We search 12 crystals that contain zinc for an elastic constant C33 of 106.42 GPa, within 6.00 GPa, calculating one candidate at a time with SevenNet-0+D3(BJ) in SevenNet. The next table collects the mean nearest-neighbour distance for each candidate, as found in earlier calculations.

```
candidate   structure  mean nearest-neighbour distance (Å)
LaZnPO         P4/nmm                                 2.43
Mg2Zn2CdO5        R3m                                 2.00
Zn4TeSeS2        P3m1                                 2.40
Mg4ZnCdO6       P-3m1                                 2.13
ZnBeCdTe3        P3m1                                 2.56
Mg2ZnCdS4        P3m1                                 2.41
ZnO          wurtzite                                 1.99
Zn2GeSnO6          R3                                 1.96
Zn2SiSnO6          R3                                 1.89
SrZnNF         P4/nmm                                 2.28
ZnCdHgTe3        P3m1                                 2.74
Mg2Zn5Te6S        R3m                                 2.60
```

For crystals that contain zinc, earlier results link a larger mean nearest-neighbour distance to a lower elastic constant C33 in most cases. We let this steer the search.

1. The first candidate is Mg2Zn5Te6S. It gives 76.07 GPa.
2. Since the value lies below the target, we move to a smaller mean nearest-neighbour distance and take LaZnPO, at 2.43 Å. It yields 99.27 GPa.
3. Joining the last two results with a straight line, we expect the target near a mean nearest-neighbour distance of 2.38 Å. The nearest candidate left is Zn4TeSeS2, with 2.40 Å. It yields 110.57 GPa.

That value matches the target, 106.42 GPa, and the search ends after three runs.